### Strain along a shortest lattice vector under uniaxial stress needed to reach a target mean nearest-neighbour distance in GeSnSe2S2 (single layer)

The task is to find the strain along a shortest lattice vector under uniaxial stress at which GeSnSe2S2 (single layer) has a mean nearest-neighbour distance of 2.5162 Å, to within 0.0004 Å. The calculations use r2SCAN in VASP. Calculations are available only at the following settings: -2, -1, 0, +1 and +2 %.

The search starts at +1 %, and the value there is 2.5203 Å. Because stretching a crystal usually moves its atoms apart, a result that is too high tells us which side to search on. The next run uses 0 % and gives 2.5183 Å.

From the last two runs, a linear estimate places the target at roughly −1.0 %. The next run is at −1 %, the closest available setting, and yields 2.5163 Å. This meets the target within the tolerance, and the search stops after three runs.